Searching films with (110) faces that contain fluorine for a given electron affinity

Task: among 13 films with (110) faces that contain fluorine, identify one whose electron affinity is 1.295 eV to within 0.200 eV. The electron affinity is obtained with PBEsol calculations in GPAW 26.7.0, one crystal at a time.

From earlier calculations, the mean nearest-neighbour distances of the candidates are as follows.

```
candidate,crystal structure,film,mean nearest-neighbour distance (Å)
K2AgF3(110),–,"11 Å, Ag at the surface",2.4735
K2NaF3(110),–,"11 Å, Na at the surface",2.4433
CsF(110),rock salt,4.3 Å,2.7202
Cs2NaFeF6(110),Fm-3m,9.2 Å,2.1849
CsBrF(110),I4/mmm,9.1 Å,2.5708
LaVN2F2(110),Imma,8.0 Å,1.8719
KF(110),rock salt,5.6 Å,2.5889
TiInF4(110),P-43m,7.2 Å,1.9421
Cs5Cl3F2(110),–,"14 Å, F at the surface",3.2253
NaTlGeF6(110),F-43m,8.8 Å,1.9603
SrF2(110),fluorite,14.3 Å,2.4538
Cs2InAgF6(110),Fm-3m,9.6 Å,2.2961
ZnF2(110),rutile,6.7 Å,1.9660
```

Earlier results suggest that, for films with (110) faces that contain fluorine, a larger mean nearest-neighbour distance usually comes with a smaller electron affinity, so we choose accordingly. The first candidate is Cs5Cl3F2(110). Its electron affinity comes out at 0.677 eV. The result is too low, so a crystal with a smaller mean nearest-neighbour distance comes next: CsF(110), with a mean nearest-neighbour distance of 2.7202 Å. It gives 0.823 eV. Too low. We therefore take KF(110), whose mean nearest-neighbour distance is smaller (2.5889 Å), and obtain 0.990 eV. The linear estimate for the mean nearest-neighbour distance is about 2.3491 Å. The nearest candidate left is Cs2InAgF6(110) (2.2961 Å), giving 3.943 eV. Linearly, the target corresponds to a mean nearest-neighbour distance of about 2.5587 Å. Among the remaining crystals, CsBrF(110), with 2.5708 Å, is nearest. It gives 3.046 eV. Result: no crystal found. On the evidence so far and the rule behind the search, the mean nearest-neighbour distance of the crystal sought is expected to lie between 2.5708 Å and 2.5889 Å. The remaining candidates all fall outside this range. For reference, the closest value was 0.990 eV, obtained for KF(110).